We search 13 crystals with the rock-salt structure for a maximum zone-centre phonon frequency without LO shift of 311.67 cm⁻¹, with a tolerance of 20.00 cm⁻¹, calculating one candidate at a time with MACE-MPA-0 in MACE. Earlier calculations give the mean nearest-neighbour distance of each candidate, as listed in the table below.

```
candidate,mean nearest-neighbour distance (Å)
YP,2.8347
VC,2.0789
TiB,2.2493
GaN,2.1322
HfN,2.2668
InTe,3.1480
YSb,3.1096
TaSi,2.5366
TmSb,3.0703
SnP,2.7759
SnSb,3.0843
SnAs,2.8804
ScS,2.6019
```

In earlier results for crystals with the rock-salt structure, crystals with a larger mean nearest-neighbour distance have usually had a lower maximum zone-centre phonon frequency without LO shift. The search makes use of this trend.

For SnP, the first candidate, the calculated maximum zone-centre phonon frequency without LO shift is 118.18 cm⁻¹. Too low. A smaller mean nearest-neighbour distance should help, so HfN is next, with a mean nearest-neighbour distance of 2.2668 Å. It gives 396.71 cm⁻¹. A linear estimate from the last two results suggests a mean nearest-neighbour distance of about 2.4222 Å. Among those left, TaSi is nearest, with 2.5366 Å. Its result is 301.36 cm⁻¹. That is within the tolerance, so the search ends here after three runs.